### Screening crystals of two elements for a given effective hole mass

Which of 11 crystals of two elements has an effective hole mass of 0.33 mₑ, within 0.07 mₑ? We answer this by calculating the effective hole mass of one candidate after another with PBEsol in VASP. The following table lists the band gap of the candidates, taken from earlier calculations.

```
candidate           band gap (eV)
MnS (R-3m)                   0.35
LiI (rock salt)              4.31
SiGe (P2_1/m)                0.39
Ga2O3 (Cmc2_1)               2.51
LiN3 (R-3m)                  3.59
Os2Si3 (P-4c2)               0.69
CsSb (P2_1/c)                0.53
BN (zinc blende)             4.28
In2Te3 (I4_1md)              1.18
CuCl (zinc blende)           0.55
RbTe (Pbam)                  0.85
```

Earlier results for crystals of two elements show that those with a larger band gap mostly have a larger effective hole mass. This guides the choice of candidates. As the first candidate, SiGe has an effective hole mass of 0.14 mₑ. This is below the target, so a crystal with a larger band gap is next: Os2Si3, with 0.69 eV. It gives 0.30 mₑ. This matches the target of 0.33 mₑ, so the search ends with this crystal.